It is to be determined at which biaxial strain in the (0001) plane the in-plane stress of Co3Ni4Cu3 (P3m1) reaches 7.31 GPa, within 0.90 GPa. This is answered by calculations with PBEsol in the unnamed code. Calculations can be performed only at -2, -1, +1 and +2 %.

Starting at -2 %, the first result is -9.74 GPa. The next setting is -1 %, since the value so far is too low and more stretching needs more tensile stress. The run with -1 % returns -4.62 GPa.

A straight line through the last two runs reaches the target at about +1.3 %. The nearest available setting, +1 %, is used next and gives 4.15 GPa. From a linear estimate based on the last two results, the target is expected near +1.7 %. The closest setting that can be used is +2 %, where 7.83 GPa is obtained. The target is thereby met within the tolerance, so no further runs are made.

For reference, all runs are tabulated below in order of execution.

```
strain (%)  in-plane stress (GPa)
-2                          -9.74
-1                          -4.62
1                            4.15
2                            7.83
```